The task is to find the pressure at which Na6CS (Pmmm) has a volume per atom of 26.1 Å³, within 0.2 Å³, using PET-MAD-S 1.6 in UPET. Calculations are available only at 0, 1.5, 3 and 4.5 GPa.

The first run, at 3 GPa, gives 23.5 Å³. 0 GPa comes next and gives 26.2 Å³. It was chosen because the value so far is too low and pressure lowers the volume per atom. This meets the target of 26.1 Å³ within the tolerance after two runs. Interpolation between the runs puts exactly 26.1 Å³ at about 0.11 GPa.